Target minimum direct gap among crystals of space group R-3m that contain oxygen

revTPSS calculations in VASP 6.6.1, one candidate at a time, seek a minimum direct gap of 3.7 eV (within 0.1 eV) among 9 crystals of space group R-3m that contain oxygen. The volume per atom of each candidate is known from earlier calculations:

| candidate | volume per atom (Å³) |
|---|---|
| HfSiO4 | 9.332 |
| AgBiO2 | 18.380 |
| HfTiO4 | 10.057 |
| LiCoO2 | 7.988 |
| HfGeO4 | 10.029 |
| Rb2CdSe2O6 | 17.540 |
| ZrHfO4 | 10.892 |
| Cs2CdSe2O6 | 19.024 |
| Na2CdSe2O6 | 14.904 |

Among crystals of space group R-3m that contain oxygen, those with a larger volume per atom have mostly had a larger minimum direct gap in earlier results, and the choice of candidates follows this. The first candidate is HfTiO4, with a minimum direct gap of 1.9 eV. The result is too low, so Rb2CdSe2O6 follows, with a larger volume per atom of 17.540 Å³. It yields 4.1 eV. A straight line through the last two results puts the target at a volume per atom of about 16.179 Å³. Of those left, Na2CdSe2O6 comes nearest (14.904 Å³) and gives 4.1 eV. Since the value is too high, the search moves to a smaller volume per atom: ZrHfO4 (10.892 Å³), giving 3.7 eV. The result is within the tolerance, and this crystal is the one sought.